# Finding a target ionisation energy among films that contain lithium

We look for a crystal with an ionisation energy of 7.859 eV within 0.100 eV among 10 films that contain lithium. Each candidate gets its own HSE06@PBE calculation in GPAW. The calculations start from structures already relaxed with PBE. Earlier calculations supply the band gap for all candidates. We list them in the table below.

```
candidate         crystal structure    film  band gap (eV)
Li2TaSbO6(11-20)                R-3  10.4 Å           3.96
NaLiC2(100)                    Imm2   6.1 Å           4.45
LiBO2(110)                    I-42d   8.9 Å           7.09
LiYNCl(11-20)                   R3m   3.5 Å           2.81
Li2Te(110)             antifluorite  11.5 Å           3.33
Li6TeO6(10-11)                  R-3  10.0 Å           4.39
BaLiBi(10-10)                 P-62m  21.8 Å           0.97
LiGaS2(11-20)                   R3m   9.0 Å           2.84
Li2IrReO6(11-20)                R-3   5.1 Å           1.63
CsLiBr2(100)                 P4/nmm  10.5 Å           5.36
```

For films that contain lithium, earlier results link a larger band gap mostly to a higher ionisation energy. We pick candidates with this in mind. Li2Te(110) comes first. Its ionisation energy is 5.581 eV. Too low, so we turn to a larger band gap and pick LiBO2(110) (7.09 eV). The result is 7.910 eV. With this the target 7.859 eV is reached, and this crystal is our answer. The search uses two runs.